## Search over biaxial strain in the (001) plane for a specified maximum zone-centre phonon frequency without LO shift of Ti2SiGe (C2/m)

We require the biaxial strain in the (001) plane that brings the maximum zone-centre phonon frequency without LO shift of Ti2SiGe (C2/m) to 333.22 cm⁻¹ (tolerance 2.00 cm⁻¹). Runs were made with UPET 0.3.1 at the PET-MAD-S 1.6 level. For this study, calculations are possible at -1, 0, +1 and +2 % and at no other setting.

At 0 % the result is 347.88 cm⁻¹.

That is too high. To establish the direction, a second run at -1 % was made, giving 354.92 cm⁻¹.

On a linear estimate the target lies at roughly +2.1 %, so the next run was at +2 %. It gives 329.69 cm⁻¹.

With the target bracketed by 0 % and +2 %, the next run was made at +1 %: 338.88 cm⁻¹.

Neither +1 % nor +2 % gives a result within tolerance, although the target of 333.22 cm⁻¹ lies between them and no setting sits between the two. The closer of the pair is +2 %, with 329.69 cm⁻¹. Interpolating linearly gives an estimate of about +1.6 %.